Among 9 crystals that contain tantalum, which one has a density of states near the Fermi level equal to 0.42 states/eV per atom, to within 0.02 states/eV per atom? We answer this by calculating the density of states near the Fermi level of candidates in turn, using PBEsol in GPAW 26.7.0. For each candidate the mean nearest-neighbour distance has been calculated before, and the values are listed in the table.

| candidate | structure | mean nearest-neighbour distance (Å) |
|---|---|---|
| Ta2CuRu | I4/mmm | 2.75 |
| HfTaN2 | P-3m1 | 2.24 |
| TaNb2N3 | P-6m2 | 2.21 |
| TaPt2Te2Se4 | C2/m | 2.58 |
| Ta6CN2 | P312 | 2.15 |
| Ta3Si5 | P4/mmm | 2.72 |
| BaLu2Ta | P-6m2 | 3.12 |
| TaSi3Ge4 | P-4m2 | 2.42 |
| TaW2CN2 | P-6m2 | 2.19 |

For crystals that contain tantalum, earlier results indicate that the density of states near the Fermi level is mostly higher where the mean nearest-neighbour distance is larger. We let this steer the search.

Take TaNb2N3 first. Its calculated density of states near the Fermi level is 0.09 states/eV per atom.

That is too low, so we turn to a crystal with a larger mean nearest-neighbour distance: TaPt2Te2Se4, whose mean nearest-neighbour distance is 2.58 Å. It gives 0.69 states/eV per atom.

A linear estimate from the last two results points to a mean nearest-neighbour distance of roughly 2.41 Å. Among those not yet tried, TaSi3Ge4 lies nearest with 2.42 Å, and we obtain 0.52 states/eV per atom.

The straight line through the last pair of results reaches the target at a mean nearest-neighbour distance of about 2.33 Å. We therefore take HfTaN2, whose mean nearest-neighbour distance is 2.24 Å, and find 0.41 states/eV per atom.

With this result we have found the crystal sought, and the search ends.